At which biaxial strain in the (10-10) plane does the mean nearest-neighbour distance of Ga2InAs3 (P3m1) come to 2.490 Å, within 0.002 Å? Calculations with vdW-DF-C09 in SIESTA answer this. Calculations can be run only at the following settings: -0.8, 0, +0.8 and +1.6 %.

We start at 0 %, which gives 2.502 Å.

With the result too high, the choice of the next setting follows from the fact that stretching a crystal usually moves its atoms apart. Running -0.8 % gives 2.491 Å.

This is within the tolerance, so the search ends here after two runs.